The task is to identify, among 8 crystals that contain niobium, one with a formation energy of -2.9924 eV/atom within 0.0900 eV/atom. Calculations with r2SCAN in VASP 6.6.1 are carried out for one candidate at a time.

The table below records the mean nearest-neighbour distance of the candidates, taken from earlier calculations.

\begin{tabular}{lrr}
\hline
candidate & structure & mean nearest-neighbour distance (Å) \\
\hline
BaNb2Al2Pb3O12 & I4mm & 2.09 \\
TiTaNbVO8 & Pm & 1.93 \\
TaNb3PN3 & Pm & 2.28 \\
Ti7NbS8 & P-6m2 & 2.48 \\
K2NbSbO6 & Fm-3m & 2.16 \\
TaNbC2 & Imm2 & 2.27 \\
Nb3AsP2 & C2 & 2.54 \\
TaNb4Ru5 & P2/m & 2.64 \\
\hline
\end{tabular}

Among crystals that contain niobium, earlier results indicate that a larger mean nearest-neighbour distance mostly goes with a higher formation energy. The selection of candidates is guided accordingly.

The first candidate is Ti7NbS8, whose formation energy comes out as -1.5975 eV/atom.

Because the result is too high, a candidate with a smaller mean nearest-neighbour distance followed, namely BaNb2Al2Pb3O12 with 2.09 Å. The calculated value is -2.6125 eV/atom.

Joining the last two results by a straight line gives a mean nearest-neighbour distance of about 1.94 Å for the target. Among those left, TiTaNbVO8 (1.93 Å) is nearest, and its result was -3.0212 eV/atom.

As this agrees with the target of -2.9924 eV/atom, the crystal in question is the one sought, found after three runs.